This search covers 14 crystals of space group P-43m. We seek a maximum zone-centre phonon frequency without LO shift of 424.7 cm⁻¹ within 20.0 cm⁻¹. Each candidate is calculated in turn with r2SCAN in VASP 6.6.1. We already know the mean atomic mass of all candidates. The table shows it.

```
candidate	mean atomic mass (u)
InB3N4	25.41
Rb4MoS4	62.90
In7Au4Pd	141.50
Ga3InAs4	77.96
Al4Sb3N	60.90
In3BN4	51.41
Ga4BiP3	72.60
Cd4Se3S	89.83
Si5C3	22.06
Cu4ICl3	60.93
Al4SbP3	40.33
In4AsP3	78.39
Sc3AlN4	27.23
Lu3YNi4Sb4	111.30
```

This trend holds for crystals of space group P-43m in earlier results: a higher mean atomic mass mostly means a lower maximum zone-centre phonon frequency without LO shift. It guides the next choice.

We start with Lu3YNi4Sb4. It gives 214.2 cm⁻¹.

Since this is too low, a crystal with a lower mean atomic mass is taken next: In4AsP3, with a mean atomic mass of 78.39 u, which gives 314.9 cm⁻¹.

By a straight line through the last two points, the target lies near a mean atomic mass of 42.51 u. We take Al4SbP3, with 40.33 u, and obtain 413.7 cm⁻¹.

The tolerance is met. The search is complete after three runs.